## Search among films with (11-20) faces that contain silicon by ionisation energy

Which of 14 films with (11-20) faces that contain silicon has an ionisation energy of 4.42 eV, within 0.06 eV? The ionisation energy is calculated for one candidate at a time with PBE in VASP 6.6.1. Earlier calculations give the following values of mean nearest-neighbour distance for the candidates.

```
candidate         crystal structure   film  mean nearest-neighbour distance (Å)
ZnSiP2(11-20)                  P3m1  9.5 Å                               2.2404
TaSiC2(11-20)                   R3m  6.4 Å                               1.8943
K2PtSi2(11-20)                P-3m1  8.6 Å                               2.6648
CdSiN2(11-20)                   R3m  7.9 Å                               1.8329
Si3SnC4(11-20)                  R3m  8.1 Å                               1.8799
CdSiAs2(11-20)                  R3m  8.3 Å                               2.4091
HfSiC2(11-20)                P6_3mc  6.6 Å                               1.9162
HfTiSi2C4(11-20)               P3m1  4.9 Å                               1.8959
NbSiC2(11-20)                   R3m  6.4 Å                               1.8960
TiSiC2(11-20)                  P3m1  8.0 Å                               1.8994
ZnSiN2(11-20)                  P3m1  4.6 Å                               1.7631
CaAl2Si2(11-20)               P-3m1  4.2 Å                               2.5758
WSiC2(11-20)                    R3m  6.2 Å                               1.8844
MgSiN2(11-20)                  P3m1  7.8 Å                               1.7770
```

In earlier results for films with (11-20) faces that contain silicon, those with a larger mean nearest-neighbour distance were mostly the ones with a lower ionisation energy. This is used to pick the next candidate.

1. The first candidate is MgSiN2(11-20), with an ionisation energy of 4.79 eV.
2. Too high. Moving to a larger mean nearest-neighbour distance, the next choice is HfSiC2(11-20) (1.9162 Å), which yields 3.68 eV.
3. According to a straight line through the last two results, the target corresponds to a mean nearest-neighbour distance near 1.8234 Å. CdSiN2(11-20), whose mean nearest-neighbour distance of 1.8329 Å is closest among those left, yields 5.12 eV.
4. From a linear estimate through the last two results, the target lies near a mean nearest-neighbour distance of 1.8734 Å. The closest remaining candidate is Si3SnC4(11-20), at 1.8799 Å, which gives 4.94 eV.
5. Since the result is too high, the next candidate has a larger mean nearest-neighbour distance. TiSiC2(11-20), with 1.8994 Å, gives 4.40 eV.

That is close enough to 4.42 eV, so the search stops after five runs.